The search seeks, among 15 crystals that contain lanthanum, one with a density of 8.165 g/cm³ to within 0.100 g/cm³, calculating each candidate in turn with SevenNet-0 in SevenNet.

The table lists the known mean atomic mass of every candidate.

| candidate | structure | mean atomic mass (u) |
|---|---|---|
| La2TiRuO6 | P4/mmm | 52 |
| LaAuTe2 | R-3m | 148 |
| Sr2LaNbO6 | P4/mmm | 50 |
| La2WO6 | P2_12_12_1 | 62 |
| LaHfFe4Si4 | C2/m | 65 |
| LaPt | Cmcm | 167 |
| LaTaO4 | P2_1/c | 64 |
| LaCu2 | P6/mmm | 89 |
| LaIn2BiO6 | Pmn2_1 | 67 |
| LaY2AlO6 | Cmc2_1 | 44 |
| KLaZrNbO6 | F-43m | 46 |
| LaLuO3 | P3m1 | 72 |
| LaLu2AlO6 | R3 | 61 |
| LaCuC2O6 | R-3 | 32 |
| La4InSnPb4 | P4/m | 162 |

Among crystals that contain lanthanum, a higher mean atomic mass has mostly gone with a higher density in earlier results. The choice of candidates follows this rule. Starting with LaIn2BiO6, the result is 7.784 g/cm³. To raise the result, LaLuO3, with a higher mean atomic mass of 72 u, is calculated next: 8.145 g/cm³. This crystal is therefore the one sought, and the search ends.